This study searches for the pressure that brings the density of NdTaZnPbO6 (F-43m) to 8.87 g/cm³, to within 0.05 g/cm³, using MACE-MPA-0 calculations in MACE 0.3.16. Runs can be performed at 0, 5, 10, 15 and 20 GPa, and at no settings in between.

At 0 GPa, the first calculation gives a value of 8.71 g/cm³. At this point the result is too low. It is known that pressure raises the density. This points the search toward 10 GPa, where the value is 9.22 g/cm³.

From the last two runs, a linear estimate puts the target at about 3.1 GPa. The closest setting available is 5 GPa, and there the result is 8.98 g/cm³. Both neighbouring settings, 0 GPa and 5 GPa, miss the tolerance, although the target of 8.87 g/cm³ lies between their results. The search therefore reports 5 GPa as the closest, with 8.98 g/cm³. Interpolating linearly between the two results gives an estimate of about 3.0 GPa.